The aim is to find the pressure that brings the lattice parameter a of Mg2AsBr (R3m) to 4.331 Å, to within 0.008 Å. Calculations use PET-OMat-S in UPET. We can run at 0, 2, 4, 6 and 8 GPa only.

First, at 0 GPa: 4.415 Å. The value so far is too high. Since pressure usually shortens the lattice parameters, the next run uses 4 GPa, which gives 4.328 Å. That is close enough to the target of 4.331 Å, and the search stops here.